**Which of the crystals of space group R3m that contain germanium has the wanted maximum zone-centre phonon frequency without LO shift**

The aim was to find, among 13 crystals of space group R3m that contain germanium, one whose maximum zone-centre phonon frequency without LO shift is 393.3 cm⁻¹ to within 20.0 cm⁻¹, calculating candidates one after another with PBEsol in the unnamed plane-wave code.

For each candidate the bulk modulus is already known from earlier calculations:

\begin{tabular}{lr}
\hline
candidate & bulk modulus (GPa) \\
\hline
WGeC2 & 204 \\
V2GeC & 203 \\
Si3Ge4Pb & 64 \\
Ti2Pt2SiGe & 173 \\
Si9Ge5 & 85 \\
ZrTiGe & 104 \\
CuGeAsS & 78 \\
CuGeAsSe & 72 \\
ZnGeN2 & 163 \\
Si3Ge11 & 73 \\
Si3Ge & 88 \\
GeSnSeS & 49 \\
HfGeN2 & 165 \\
\hline
\end{tabular}

Earlier results for crystals of space group R3m that contain germanium show that those with a higher bulk modulus mostly have a higher maximum zone-centre phonon frequency without LO shift, which guides the choice among these candidates.

A first calculation for ZnGeN2 yields a maximum zone-centre phonon frequency without LO shift of 768.6 cm⁻¹. Since the result is too high, we chose GeSnSeS, whose bulk modulus is lower at 49 GPa, and obtained 205.1 cm⁻¹. A linear estimate from the last two results points to a bulk modulus of about 87 GPa. Among those left, Si3Ge (88 GPa) is closest, with a result of 490.8 cm⁻¹. Joining the last two results by a straight line suggests a bulk modulus of roughly 75 GPa. The closest remaining candidate is Si3Ge11, at 73 GPa, which yields 395.6 cm⁻¹. With this the target of 393.3 cm⁻¹ is met within the tolerance, and this crystal is the answer.